# Finding the share of P replaced by As that gives InP (zinc blende) a chosen lattice thermal conductivity at 300 K

Here the task is to find the share of P replaced by As that brings the lattice thermal conductivity at 300 K of InP (zinc blende) to 42.32 W/(m K), with a tolerance of 3.00 W/(m K). The runs are done with r2SCAN in the unnamed plane-wave code. My calculations are limited to the following settings: 0, 50, 75 and 100 %.

I begin at 100 %, which gives 27.38 W/(m K). Since the first run sat at the edge of the range and fell short, I can only move in one direction. I take 50 % and obtain 44.10 W/(m K). This is near enough to 42.32 W/(m K), and the search is finished. An interpolation between the runs puts the exact value of 42.32 W/(m K) at about 55.3 %.